At which share of Hf replaced by V does the volume per atom of HfN (rock salt) come to 9.406 Å³, within 0.100 Å³? This is determined here with r2SCAN+D3(BJ) calculations carried out in the unnamed code. The calculations are possible at the settings 0, 25, 50, 75 and 100 % and at no others.

At 0 %, the first run gives a value of 11.483 Å³. The search began at one of the two extreme settings, and the value obtained there was too high. This leaves only the settings on a single side as options, and 50 % was run next. It gave 10.216 Å³. Drawing a straight line through the last two runs places the target near 82 %. The closest setting that can be used is 75 %, and there the result is 9.413 Å³. With this result the target of 9.406 Å³ is met within the tolerance, and the search ends.